# A target degree of spin polarisation near the Fermi level among crystals of the Cu3Au type

Among 12 crystals of the Cu3Au type, one with a degree of spin polarisation near the Fermi level of 77.56 % is sought, within 1.00 %. The candidates are calculated one by one with r2SCAN+rVV10 in VASP. Each candidate has a known mean atomic mass. These values are listed here.

```
candidate  mean atomic mass (u)
ErTl3                     195.1
VPt3                      159.0
Mn3Pb                      93.0
Fe3Pd                      68.5
Mn3Pt                      90.0
MnFe3                      55.6
Ni3Pt                      92.8
Mn3Sn                      70.9
MnNi3                      57.8
Mn3Si                      48.2
Fe3Pt                      90.7
ZnNi3                      60.4
```

Among crystals of the Cu3Au type, a higher mean atomic mass usually goes with a higher degree of spin polarisation near the Fermi level. The search uses this to pick the next candidate.

The first candidate is MnNi3. Its degree of spin polarisation near the Fermi level comes out as 31.72 %. This lies below the target. Next is ErTl3, whose mean atomic mass is higher, at 195.1 u. Its result is 77.65 %. The result is within the tolerance of the target. This crystal is the answer, found after two runs.